# Finding a crystal with a given substitution energy among tantalum-doped crystals

Goal: a substitution energy of 1.4 eV (tolerance 0.1 eV) among 9 tantalum-doped crystals. Method: PBEsol in the unnamed code, one candidate per run. The change in volume per atom of each candidate is known from earlier calculations and is listed below.

```
candidate   crystal structure                      defect  change in volume (%)
Hf5NbC6                 P-3m1  Ta-doped, cell of 48 atoms                 −0.03
TiAl                   P4/mmm  Ta-doped, cell of 32 atoms                  0.18
Zr2AlRh4Pb               R-3m  Ta-doped, cell of 32 atoms                 −0.35
NbNi3                    Pmmn  Ta-doped, cell of 32 atoms                 −0.01
ScCuSi                  P-62m  Ta-doped, cell of 27 atoms                 −1.38
Zr3Hf2NbN6               P3m1  Ta-doped, cell of 48 atoms                 −0.02
SnO2                     Pa-3  Ta-doped, cell of 24 atoms                  1.21
WMo7N8                   Pmm2  Ta-doped, cell of 32 atoms                  0.48
ZrCoF6                  Fm-3m  Ta-doped, cell of 32 atoms                  0.42
```

For tantalum-doped crystals, earlier results show that a larger change in volume per atom mostly goes with a lower substitution energy, and I choose the next candidate on that basis.

1. I began with Ta-doped ZrCoF6, whose substitution energy I calculated as 2.4 eV.
2. The result is above the target. Next came Ta-doped SnO2, with a larger change in volume per atom of 1.21 %, which gave −2.9 eV.
3. Linear estimate: change in volume per atom of about 0.57 %. Nearest remaining candidate: Ta-doped WMo7N8, 0.48 %. Result: −1.2 eV.

The search closes without a match. Judging by the guiding rule and what I have computed so far, the change in volume per atom of the wanted crystal should be between 0.42 % and 0.48 %. Among the candidates I have not yet tried, none lies in this window. The nearest value I obtained was Ta-doped ZrCoF6's, at 2.4 eV.